The ionisation energy across films that contain phosphorus: a search for a set value

Among 15 films that contain phosphorus, one with an ionisation energy of 6.2 eV to within 0.1 eV is sought. Candidates are calculated one after another, using HSE06 in VASP. Geometries were taken from a prior relaxation with PBE. The band gap of each candidate is known from earlier calculations and is listed below.

| candidate | crystal structure | film | band gap (eV) |
|---|---|---|---|
| In3AsP2(100) | I-4m2 | 4.3 Å | 2.373 |
| Al5As4P(11-20) | R3m | 6.0 Å | 0.960 |
| AlP(10-10) | wurtzite | 13.5 Å | 2.494 |
| Al3As2P(11-20) | P3m1 | 8.0 Å | 1.915 |
| Na2InCuP2(001) | P-4m2 | 14.2 Å | 0.805 |
| Al2GaAs2P(010) | Imm2 | 12.0 Å | 1.779 |
| Zn2Si2BiAsP2(11-20) | – | 8 Å, Bi at the surface | 0.196 |
| In2AsP(11-20) | R3m | 4.3 Å | 2.364 |
| Al3SbAsP(010) | Imm2 | 6.2 Å | 0.446 |
| AlInAsP(11-20) | R3m | 10.3 Å | 1.516 |
| ZnGeP2(110) | I-42d | 3.9 Å | 2.039 |
| Ga3Sb2P(100) | I-4m2 | 4.2 Å | 1.310 |
| GaIn2SbP2(11-20) | P3m1 | 6.4 Å | 1.058 |
| In4SbAsP2(11-20) | – | 9 Å, As at the surface | 1.401 |
| Al4AsP3(11-20) | R3m | 5.9 Å | 1.039 |

Earlier results show that for films that contain phosphorus the ionisation energy is mostly higher when the band gap is larger. The choice of candidates follows this trend.

Starting with Al4AsP3(11-20), the calculated ionisation energy is 6.0 eV. Since the value falls short of the target, the search moves to a larger band gap and takes Ga3Sb2P(100) (1.310 eV). Its result is 5.1 eV. Contrary to expectation from the band gap, the result for Ga3Sb2P(100) is further from the target. The search proceeds with the remaining candidates. With the value too low, the next choice is ZnGeP2(110), whose band gap of 2.039 eV is larger. The calculation gives 6.2 eV. With this result the target of 6.2 eV is met within the tolerance, and the search among the crystals ends here.